Screening crystals that contain chlorine for a set value of effective electron mass

This search runs through 10 crystals that contain chlorine to find an effective electron mass of 0.26 mₑ, allowing 0.02 mₑ. Calculations with PBE in FLEUR are done for one crystal at a time.

The band gap of each candidate is known from earlier calculations and is listed below.

```
candidate,structure,band gap (eV)
Ag2ClF,P4/mmm,0.3
Cs5ICl4,P4/mmm,4.1
LaH2Cl,P6/mmm,1.8
PbClF,P4/nmm,3.5
NaLiAg8Cl10,P-1,1.4
YBi2ClO4,P4/mmm,1.5
LaClO,P4/nmm,4.1
Cs6IClO2,P-6m2,1.7
Ag3AuCl4,P-43m,0.7
GeSnPb2Cl8,P2/m,2.6
```

In earlier results for crystals that contain chlorine, the band gap and the effective electron mass mostly rise together: a larger band gap comes with a larger effective electron mass. The search uses this.

Starting with Cs6IClO2, the result is 0.37 mₑ. To bring the value down, a candidate with a smaller band gap is taken: Ag3AuCl4, at 0.7 eV. The result is 0.25 mₑ. The target was 0.26 mₑ. This crystal meets it within the tolerance, so the search stops here.